Crystals of space group P-3m1 with a chosen shear modulus

Search among 10 crystals of space group P-3m1 for a shear modulus of 111 GPa, within 3 GPa. Each shear modulus is calculated separately, with MACE-MPA-0 in MACE 0.3.16. Earlier calculations give the mean nearest-neighbour distance of each candidate:

```
candidate  mean nearest-neighbour distance (Å)
Sr2CaSe3                                3.0785
La3Sb2S                                 3.1362
Y3Sb2S                                  2.9678
Sc3Sb2S                                 2.7976
SrTiAl2O6                               1.9100
Fe5CoTe6                                2.5933
ZrMoN2                                  2.2443
Lu2O3                                   2.2158
WMo2N3                                  2.1740
MgZn2Se3                                2.6901
```

The choice rests on earlier results for crystals of space group P-3m1. In these, the shear modulus mostly falls as the mean nearest-neighbour distance rises.

The first candidate is Fe5CoTe6. Its shear modulus comes out at 48 GPa. The result is below the target. So the next pick is WMo2N3, with a smaller mean nearest-neighbour distance of 2.1740 Å. It gives 216 GPa. Too high. Next comes a crystal with a larger mean nearest-neighbour distance, ZrMoN2 (2.2443 Å). Result: 110 GPa. That is close enough to 111 GPa. This crystal is the answer.